Question: which of 10 crystals of space group P-4m2 that contain sulfur reaches a maximum zone-centre phonon frequency without LO shift of 509 cm⁻¹, within 9 cm⁻¹? Candidates are taken one by one and calculated with MACE-MPA-0 in MACE 0.3.16. For each candidate, the volume per atom is already available from earlier work. The table lists them.

| candidate | volume per atom (Å³) |
|---|---|
| HfSnS4 | 22.09 |
| Pb2SeS | 38.65 |
| Mg2SeS | 25.23 |
| Hf3SnS8 | 21.16 |
| CdHgS2 | 26.71 |
| Zr2HfVS8 | 19.74 |
| ZnBeS2 | 17.20 |
| Al3CuP2S2 | 19.86 |
| CdZnS2 | 23.04 |
| La2MoSbS2 | 24.93 |

Earlier results for crystals of space group P-4m2 that contain sulfur show that those with a larger volume per atom mostly have a lower maximum zone-centre phonon frequency without LO shift. This guides the choice of the next candidate. The first candidate is CdHgS2, with a maximum zone-centre phonon frequency without LO shift of 255 cm⁻¹. Below the target. Next is ZnBeS2, with a volume per atom of 17.20 Å³, which is smaller. The calculation gives 512 cm⁻¹. ZnBeS2 meets the target with 512 cm⁻¹, after two runs.